Problem: which of 8 crystals that contain barium has a bulk modulus of 60.5 GPa, within 5.0 GPa? The bulk modulus is calculated with SevenNet-0 in SevenNet 0.13.0, one candidate at a time. Given data: the formation energy of every candidate, taken from earlier calculations.

| candidate | structure | formation energy (eV/atom) |
|---|---|---|
| BaSrZrTiO6 | Pmmm | -3.1861 |
| Ba2TaSnO6 | P4/mmm | -2.5936 |
| Ba2ZrHfSO5 | Imma | -3.0491 |
| Ba4Zr2TiNbO12 | I4/mmm | -3.1172 |
| BaSrPb2HF7 | Amm2 | -2.7398 |
| BaGa3Sn2 | P-3m1 | -0.3065 |
| Ba4Hf2TiNbO12 | I4/mmm | -3.1919 |
| Ba6SiGeI4 | Fdd2 | -1.2965 |

For crystals that contain barium, earlier results suggest that a higher formation energy mostly comes with a lower bulk modulus. The candidates are picked with this in mind. The first candidate is Ba2ZrHfSO5, with a bulk modulus of 140.2 GPa. Too high. Next is Ba6SiGeI4, chosen for its higher formation energy of -1.2965 eV/atom, and it gives 25.5 GPa. That is too low, so a crystal with a lower formation energy comes next: Ba2TaSnO6, with a formation energy of -2.5936 eV/atom. It gives 95.1 GPa. Result: no crystal found. From the results so far and the rule that guided the search, the wanted crystal should have a formation energy between -2.5936 eV/atom and -1.2965 eV/atom, yet none of the untried candidates falls in that range. The closest result was that of Ba2TaSnO6, with 95.1 GPa.